# Locating a required density among crystals of space group I4/mmm that contain arsenic

Which of these 10 crystals of space group I4/mmm that contain arsenic reaches a density of 7.186 g/cm³, within 0.100 g/cm³? Candidates are calculated singly with LDA in VASP.

Each candidate's mean atomic mass is available from the start:

```
candidate	mean atomic mass (u)
Li2As2C	35.1
MoAs2	81.9
BaFe2As2	79.8
LaPd2As2	100.3
NbAs2	80.9
WAs2	111.2
BaRh2As2	98.6
TaAs2	110.3
BaRu2As2	97.9
SrPd2As2	90.1
```

Earlier results for crystals of space group I4/mmm that contain arsenic show mean atomic mass and density mostly rising together: a higher mean atomic mass, a higher density. The next candidate is chosen accordingly. The search begins with TaAs2, giving 11.368 g/cm³. This is too high, so a crystal with a lower mean atomic mass comes next: BaFe2As2, with a mean atomic mass of 79.8 u. It gives 7.137 g/cm³. Its value matches 7.186 g/cm³ within the tolerance, so this is the crystal looked for.